Which of the 13 crystals that contain scandium has an entropy at 298 K of 17 J/(K·mol of atoms), within 1 J/(K·mol of atoms)? To answer this, candidates were calculated one after another with PBEsol in VASP 6.6.1. Earlier calculations provide the volume per atom of each candidate. These are collected in the following table.

```
candidate   structure  volume per atom (Å³)
ScAuO2       P6_3/mmc                 13.60
Sc6In2CN        Fm-3m                 17.76
Sc2InN3        I4/mmm                 11.69
ScOs2        P6_3/mmc                 16.28
ScZrRu2        P4/mmm                 16.37
Y3ScPt4Sb4      P-43m                 22.65
MgSc3B8        P6/mmm                  9.76
Sc2GaN3         P-3m1                 10.60
ScInO3       P6_3/mmc                 12.78
MgScAg2       Heusler                 18.42
ScInAu2       Heusler                 18.68
ScAlN2           R-3m                  9.76
ScIn3N4         Pm-3m                 12.27
```

Among crystals that contain scandium, earlier results show that a larger volume per atom generally goes with a higher entropy at 298 K. This trend guided the choice of candidates.

The initial candidate was ScInAu2, whose entropy at 298 K came out at 47 J/(K·mol of atoms). To lower the value, a candidate with a smaller volume per atom was selected. ScAlN2, with 9.76 Å³, gave 13 J/(K·mol of atoms). A straight line through the last two results places the target at a volume per atom of about 10.81 Å³. Of the remaining candidates, Sc2GaN3 (10.60 Å³) comes closest, and it gave 17 J/(K·mol of atoms). This crystal thus satisfies the target of 17 J/(K·mol of atoms) and concludes the search.